Goal: find the biaxial strain in the (001) plane at which the strain normal to the plane of AlGaPN (Pmm2) reaches 2.154 %, within 0.200 %. Calculations with LDA in SIESTA 5.4.2 answer this. Calculations are available at -2, -1, +1 and +2 % and at no other settings.

At +2 % the result is -2.278 %. A crystal that is stretched in a plane usually gets thinner across it. With the current value too low, that points to +1 %, which gives -1.127 %. A linear estimate from the last two runs points to about -1.9 %. The closest available setting, -2 %, gives 2.200 %. Target reached within the tolerance after three runs, so no further runs are needed.